## Screening crystals of two elements for a chosen value of the maximum zone-centre phonon frequency without LO shift

This section seeks, among 16 crystals of two elements, one whose maximum zone-centre phonon frequency without LO shift is 318.17 cm⁻¹ within 20.00 cm⁻¹. Each candidate is calculated in turn with r2SCAN in the unnamed plane-wave code.

Each candidate's mean atomic mass is known in advance, as the following table shows.

\begin{tabular}{lr}
\hline
candidate & mean atomic mass (u) \\
\hline
Pb2Bi (P6/mmm) & 207.79 \\
Nb3Ir (Pm-3n) & 117.73 \\
V3Si (Pm-3n) & 45.23 \\
Li2Mg (cubic Laves) & 12.73 \\
V2C (CdI2 type) & 37.96 \\
Pt2Si3 (P6\_3/mmc) & 94.88 \\
MoN (WC type) & 54.98 \\
TaW7 (Pm-3) & 183.48 \\
BaBr2 (Pnma) & 99.05 \\
TiMo (Cmmm) & 71.91 \\
SiGe (zinc blende) & 50.36 \\
Y2S3 (P-3m1) & 54.80 \\
SrGe4 (I4/mmm) & 75.63 \\
SiGe3 (P2/m) & 61.49 \\
GeC (P3m1) & 42.32 \\
V2C (Fd-3m) & 37.96 \\
\hline
\end{tabular}

As earlier results for crystals of two elements show, those with a higher mean atomic mass tend to have a lower maximum zone-centre phonon frequency without LO shift, which serves as a guide in choosing candidates.

First, V3Si is calculated, giving a maximum zone-centre phonon frequency without LO shift of 350.50 cm⁻¹. Too high a result points to a higher mean atomic mass, and Y2S3, at 54.80 u, is calculated next, yielding 308.48 cm⁻¹. This crystal is therefore the one that was sought.